### On the share of Si replaced by C required for a chosen volume per atom in Si3Ge (P-4m2)

For Si3Ge (P-4m2), the volume per atom is to be brought to 15.4 Å³, within 0.6 Å³, by varying the share of Si replaced by C. Calculations with SCAN in VASP 6.6.1 supply the values. The accessible settings are limited to 0, 33.3, 50, 83.3 and 100 %.

At 50 %, the starting point, the result is 13.3 Å³.

The value is below the target, but the direction of change is not yet known. At 33.3 %, a second run gives 15.3 Å³.

The search ends here, after two runs. The result is within the tolerance.